**Finding the share of As replaced by Sb at which AlAs (zinc blende) reaches a target lattice parameter a**

We look for the share of As replaced by Sb at which AlAs (zinc blende) has a lattice parameter a of 5.7284 Å. A difference of 0.0300 Å is allowed. The runs use r2SCAN+D3(BJ) in VASP 6.6.1. The choice is limited to 0, 25, 50, 75 and 100 %. A run at a setting in between is not possible.

At 50 %, the first run gives 5.9027 Å. This is too high. One run does not show which way to go, so we try 75 %. It gives 6.0276 Å. By a straight line through the last two runs, the target lies near 15 %. The nearest setting is 25 %. It yields 5.7774 Å. The step helped, but too little. A run further on, at 0 %, gives 5.6507 Å. We end with the pair 0 % and 25 %. They are neighbours, and their results lie on either side of 5.7284 Å. Neither is within the tolerance. The closer one is 25 %, at 5.7774 Å. Along a straight line between the two results, the target would be reached at about 15 %.